# A search over crystals that contain tantalum for a target formation energy

The search runs over 11 crystals that contain tantalum. The target formation energy is -3.21 eV/atom, within 0.10 eV/atom. One candidate at a time gets a PBE calculation in SIESTA. We start from what earlier calculations give us. That is the volume per atom of every candidate, listed below.

```json
[
  {"candidate": "Ta5NbN6", "structure": "R3", "volume per atom (Å³)": 13.2},
  {"candidate": "Zr2Ta2ReW", "structure": "C2/m", "volume per atom (Å³)": 19.3},
  {"candidate": "Na4TaO4", "structure": "I4/m", "volume per atom (Å³)": 15.8},
  {"candidate": "ScTaO4", "structure": "Pnc2", "volume per atom (Å³)": 11.9},
  {"candidate": "TaNb2P3", "structure": "P-6m2", "volume per atom (Å³)": 16.1},
  {"candidate": "TaNbAsP", "structure": "Imm2", "volume per atom (Å³)": 16.9},
  {"candidate": "Ta2NbCrP4", "structure": "Pmm2", "volume per atom (Å³)": 15.2},
  {"candidate": "TaW2Mo", "structure": "Ama2", "volume per atom (Å³)": 16.9},
  {"candidate": "TaW2", "structure": "Fmmm", "volume per atom (Å³)": 16.8},
  {"candidate": "ScTaO4", "structure": "C2/c", "volume per atom (Å³)": 11.3},
  {"candidate": "ZrTa3Si4", "structure": "Pmm2", "volume per atom (Å³)": 16.5}
]
```

Here is a rule of thumb for crystals that contain tantalum. When the volume per atom is larger, the formation energy is mostly higher, too. Earlier results support this, and we use it to choose. We calculate Na4TaO4 first and get -1.88 eV/atom. Too high. We move to Ta5NbN6, whose volume per atom is smaller at 13.2 Å³. That gives -0.96 eV/atom. The result for Ta5NbN6 moved away from the target. That goes against the rule of thumb. So the volume per atom is not all that matters. To come down, the search turns to a smaller volume per atom: ScTaO4 (C2/c) (volume per atom 11.3 Å³) yields -3.22 eV/atom. That is close enough to the target. This crystal is the one, and it took three runs to find.